# The share of Ge replaced by Sn required for a chosen maximum zone-centre vibration frequency in Ge (diamond)

We wish to determine the share of Ge replaced by Sn for which Ge (diamond) has a maximum zone-centre vibration frequency of 283.98 cm⁻¹, allowing a tolerance of 5.00 cm⁻¹. Each trial is a calculation with PET-OMAD-S, carried out in UPET. The search is restricted to the settings at which runs can be performed, namely 0, 37.5, 50, 87.5 and 100 %.

We begin at 87.5 %, which yields 199.72 cm⁻¹. This value is too low. One run alone cannot show which way to go, so we next calculate at 100 %, with the result 183.23 cm⁻¹. From a linear estimate based on the last two runs, the target should be reached at about 24 %. The run at 37.5 %, the nearest possible setting, gives 242.30 cm⁻¹. We have moved the right way but have not yet gone far enough. A run at 0 % gives 283.87 cm⁻¹. The result is within the tolerance, so the target of 283.98 cm⁻¹ is met and no further runs are needed.

The runs described above are collected in the following table, in the order in which they were carried out.

| share replaced (%) | max. vibration at Γ (cm⁻¹) |
|---|---|
| 87.5 | 199.72 |
| 100 | 183.23 |
| 37.5 | 242.30 |
| 0 | 283.87 |